Among 10 crystals that contain indium, we look for a formation energy of -1.00 eV/atom, within 0.10 eV/atom. One candidate at a time, SevenNet-0 calculations in SevenNet give the formation energy.

The following table gives the mean nearest-neighbour distance of the candidates, taken from earlier calculations.

```
candidate           mean nearest-neighbour distance (Å)
LuAlGaInO6 (Cm)                                   1.938
InGaZnO4 (R3m)                                    2.011
La3In4BiO12 (Pm)                                  2.229
YSc2In2N5 (Cm)                                    2.286
HfTaIn2Si2 (P-3m1)                                2.801
AlInS3 (R3c)                                      2.445
In2CdAg5 (I4/mmm)                                 3.003
ScAl2InO6 (P2_1/c)                                1.847
InCuSnO4 (Imma)                                   2.074
Ga2In3As3P2 (R3m)                                 2.516
```

The choice of candidates follows earlier results for crystals that contain indium, in which those with a larger mean nearest-neighbour distance mostly show a higher formation energy.

The first candidate is InGaZnO4, and its formation energy comes out as -1.68 eV/atom. We need a higher result, so we take YSc2In2N5, with a larger mean nearest-neighbour distance of 2.286 Å. The calculation gives -1.01 eV/atom. That makes this crystal the one we want, and we stop here.